For In2CuAg3Sn2 (Pm), we look for the biaxial strain in the (100) plane giving a mean nearest-neighbour distance of 2.8003 Å, accepting results within 0.0010 Å. The calculations use PET-OMat-S in UPET. Calculations can be carried out only at 0, +0.8, +1.6 and +2.4 %, so any answer is restricted to these settings.

The first run, at 0 %, gives 2.8164 Å. The first run used a setting at the end of the available range, and its result was too high. Only settings on one side therefore remain, and the next to try is +0.8 %, which gives 2.8087 Å. Drawing a straight line through the two most recent points suggests about +1.67 %. The closest setting that can be used is +1.6 %, yielding 2.8007 Å. The result is close enough to 2.8003 Å, and the search stops here after three runs.